### Determination of the biaxial strain in the (0001) plane required for a given volume per atom of AlBN2 (P3m1)

The target is a volume per atom of 7.66 Å³ for AlBN2 (P3m1), with a tolerance of 0.03 Å³. The biaxial strain in the (0001) plane is varied between runs, each calculated with PBE in VASP. At settings other than -4.5, -3, -1.5 and 0 %, no runs could be done.

The calculation at 0 % serves as a starting point and gives 8.32 Å³. The current result is too high, and stretching a crystal usually gives it more volume. This fixes the side on which the next setting is chosen. At −1.5 % the calculation gives 8.10 Å³. Drawing a straight line through the two most recent results gives an estimate of about −4.5 %. At the nearest available setting, −4.5 %, the value is 7.68 Å³. Since this value satisfies the tolerance, the search terminates after three runs.